The task is to find the pressure at which Al2AsP (R3m) has a mean nearest-neighbour distance of 2.356 Å, to within 0.003 Å. The calculations use GFN1-xTB in tblite 0.8.0. The calculations can be set up for the following settings and no others: 0, 1.5, 3 and 6 GPa.

We start at 6 GPa and obtain 2.330 Å.

So far the result is too low. We know that pressure usually brings the atoms closer together. This points to 3 GPa as the next setting, which gives 2.355 Å.

This meets the target of 2.356 Å within the tolerance, and the search stops.